So here's the problem: for Ca4Cu2PbBi (R-3m), what biaxial strain in the (0001) plane gives a volume per atom of 26.648 Å³, to within 0.040 Å³? We'll work it out with PBE calculations in VASP 6.6.1. Runs exist for -2.25, -1.5, -0.75 and 0 %. Those are the only settings we can pick from.

We start at 0 % and get 26.743 Å³. The current value is too high. It is known that stretching a crystal usually gives it more volume. Following that, the next setting is -1.5 %, with a result of 26.372 Å³. The target lies between the results at -1.5 % and 0 %, so we try -0.75 %, which sits between them. It gives 26.542 Å³. Between -0.75 % and 0 % there is no other setting to try, and the target of 26.648 Å³ lies between their results. Neither is within the tolerance. The best we have is 0 %, with 26.743 Å³. A straight-line interpolation suggests the target would sit near -0.35 %.